## Locating a target band gap among crystals that contain aluminium

A crystal with a band gap of 3.8 eV, within 0.1 eV, was searched for among 12 crystals that contain aluminium. To this end, the band gap was computed with GPAW, using PBEsol, for one candidate at a time. The atomic positions and cell parameters had been optimized with PBE before these calculations were performed. The candidates are listed below together with their known mean atomic mass.

```
candidate      structure  mean atomic mass (u)
AlGaCo2Cu2As2         Pm                  61.4
Mn3Al3Ir2          P-6m2                  78.8
AlCu                R-3m                  45.3
Al3SbAs2            P3m1                  58.8
LiAlPb2O6           Pmm2                  54.4
Y2ScAlO6           P-6m2                  34.6
AlGa2InSb4            Pm                  96.0
CsLaAl2As2            Pm                  79.3
BaZrAl2O6          I-42m                  37.9
Al2O3                R3m                  20.4
Sr2TaAlO6          Fm-3m                  47.9
AlGa4InN6           P3m1                  42.1
```

The choice of the next candidate was based on earlier results for crystals that contain aluminium, according to which a higher mean atomic mass is mostly accompanied by a smaller band gap. The search was started with Al3SbAs2, giving 0.5 eV. A crystal with a lower mean atomic mass was required, since the result was too low. For Al2O3, with 20.4 u, the calculation yielded 3.9 eV. Since this result lies within the tolerance, the search was concluded with this crystal.